Goal of this search: a volume per atom of 9.056 Å³ for GaAlN2 (P4/mmm), with a tolerance of 0.008 Å³. The setting varied is biaxial strain in the (001) plane. Calculations use SevenNet-0 in SevenNet 0.13.0. Each run must use one of the listed settings. These are -1.6, -0.8, 0, +0.8 and +1.6 %.

We start at 0 %. The result is 9.011 Å³. We know that stretching a crystal usually gives it more volume. The current value is too low. This points to +1.6 % as the next setting. The result is 9.114 Å³. Next comes a linear estimate. The last two runs point to about +0.70 %. At +0.8 %, the closest setting, the result is 9.057 Å³. That is close enough to 9.056 Å³. The search stops after three runs.